Calculations with PBE in VASP were used to determine the share of Hf replaced by Zr at which the lattice parameter a of HfN (rock salt) reaches 3.222 Å, within 0.002 Å. No settings other than 0, 33.3, 66.7 and 100 % were considered in the calculations.

A first run is made at 0 %. It gives 3.207 Å.

A value that was too low was obtained in the first run, which used one of the two extreme settings. The remaining candidates all lay on one side, and 66.7 % was taken next. The result was 3.237 Å.

A linear estimate through the last two results gives about 33 %. The closest available setting, 33.3 %, is used next and yields 3.223 Å.

The deviation from the target is within the tolerance. The search was therefore closed.